### Finding the biaxial strain in the (0001) plane at which CoPtO2 (R-3m) reaches a target density

The question for CoPtO2 (R-3m) is this: at which biaxial strain in the (0001) plane does its density come to 11.400 g/cm³, within 0.030 g/cm³? Calculations with r2SCAN in the unnamed code will tell us. Here the choice is limited: a run can be performed at -1.2, 0, +1.2 and +2.4 %, and at no other setting.

At +2.4 %, the first calculation gives a value of 11.184 g/cm³. To correct a value that is too low, we use the fact that stretching a crystal usually lowers its density. It points to 0 % as the next setting, for which we find 11.607 g/cm³. If we draw a straight line through the last two results, it meets the target at roughly +1.2 %. We therefore run at +1.2 %, the closest setting available, and obtain 11.393 g/cm³. This meets the target of 11.400 g/cm³ within the tolerance, which brings the search to an end.